GeSnO4 (P2_1/c): in-plane stress against biaxial strain in the (001) plane

We seek the biaxial strain in the (001) plane at which GeSnO4 (P2_1/c) has an in-plane stress of -7.5 GPa, to within 0.8 GPa. The in-plane stress is calculated with PET-MAD-S 1.6 using UPET. Consider only -1.6, -0.8, +0.8 and +1.6 %, since runs at any other setting are not possible here.

We begin at -0.8 % and obtain -3.9 GPa. With the value too high, the next setting is chosen on the side indicated by the fact that more stretching needs more tensile stress. This is -1.6 %, and the result is -8.0 GPa.

The result is within the tolerance of the target value, so no further run is needed. The search took two runs. The exact value -7.5 GPa corresponds, by interpolation between runs, to about -1.502 %.